### Selecting among crystals of space group P-3m1 by bulk modulus

The runs below search 10 crystals of space group P-3m1 for one with a bulk modulus of 79 GPa, within 9 GPa. Candidates are taken in turn, and each is calculated with RPBE in SIESTA 5.4.2.

The following table lists the candidates together with their mean nearest-neighbour distance, which earlier calculations had already provided.

\begin{tabular}{lr}
\hline
candidate & mean nearest-neighbour distance (Å) \\
\hline
GaInCu2O4 & 1.96 \\
CdPb2Te3 & 3.23 \\
CdPb2Se3 & 3.05 \\
CdPb2S3 & 2.93 \\
ScGaCu2O4 & 1.94 \\
Lu2ScZn9 & 2.92 \\
Ba2AgAuBi2 & 3.21 \\
Lu2Mg9Sc & 3.24 \\
TiMoN2 & 2.16 \\
HfMoN2 & 2.24 \\
\hline
\end{tabular}

Since earlier results for crystals of space group P-3m1 show that those with a larger mean nearest-neighbour distance mostly have a lower bulk modulus, the mean nearest-neighbour distance served as a guide in choosing the next candidate.

The first candidate is CdPb2S3, which gives 54 GPa.

Since the value lies below the target, the search moves to a smaller mean nearest-neighbour distance and takes Lu2ScZn9 (2.92 Å), which yields 75 GPa.

With this the search ended, since this crystal meets the target of 79 GPa, after two runs in total.